The goal is an effective electron mass of 0.07 mₑ, within 0.01 mₑ, and the candidates are 8 crystals of space group P31m that contain sulfur. Calculations with PBEsol in VASP 6.6.1 are done for one candidate at a time. The following table gives the band gap of the candidates, based on earlier calculations.

<table>
<tr><th>candidate</th><th>band gap (eV)</th></tr>
<tr><td>Cd3SeS2</td><td>0.830</td></tr>
<tr><td>Mg3Zn6Cd3Se11S</td><td>0.902</td></tr>
<tr><td>Mg3Zn3Cd4Hg2S12</td><td>1.245</td></tr>
<tr><td>Zn3SiGe2C3S3</td><td>1.361</td></tr>
<tr><td>MgCd5S6</td><td>1.421</td></tr>
<tr><td>Zn3Be3TeSe3S2</td><td>2.459</td></tr>
<tr><td>Zn2Cd2TeSe2S</td><td>0.796</td></tr>
<tr><td>Cd6TeSe3S2</td><td>0.721</td></tr>
</table>

The selection is guided by a trend seen in earlier results for crystals of space group P31m that contain sulfur: a larger band gap mostly comes with a larger effective electron mass. First, Mg3Zn3Cd4Hg2S12 is calculated, giving 0.15 mₑ. The result is above the target. We therefore move to a crystal with a smaller band gap, namely Mg3Zn6Cd3Se11S (0.902 eV), which gives 0.10 mₑ. That is too high. A candidate with a smaller band gap is needed, so Zn2Cd2TeSe2S (0.796 eV) comes next and gives 0.09 mₑ. Since the value is too high, the next choice is Cd6TeSe3S2, with a smaller band gap of 0.721 eV. The result is 0.07 mₑ. With this result, the search for a crystal near 0.07 mₑ is complete.